The task is to find the biaxial strain in the (001) plane that brings the volume per atom of TiN (rock salt) to 8.891 Å³ within 0.030 Å³. To this end, calculations were performed with LDA in GPAW. It should be noted that results can be obtained only at -4.5, -3, -1.5 and 0 %.

The initial run was made at 0 % and produced 9.111 Å³. The value obtained so far is too high. Since stretching a crystal usually gives it more volume, the next run was made at -3 %, which gives 8.677 Å³. A linear estimate from the last two results places the target at about -1.5 %. The run was made at -1.5 %, the closest setting available, and yielded 8.893 Å³. The tolerance is met, and the search is accordingly closed.